The aim is to find the strain along [001] under uniaxial stress at which SnS2 (Fd-3m) has a mean nearest-neighbour distance of 2.566 Å, within 0.002 Å. The runs use r2SCAN in the unnamed code. The possible settings are -3.6, -2.4, -1.2 and 0 %. Values between them were not calculated.

The search starts at 0 %. This gives 2.578 Å. The result so far was too high. Since stretching a crystal usually moves its atoms apart, the next run used -2.4 %. It gave 2.554 Å.

The last two runs define a straight line. It meets the target at about -1.2 %. The next run is at -1.2 %, the nearest setting. The result is 2.565 Å. The value is within the tolerance of the target, so the search stopped.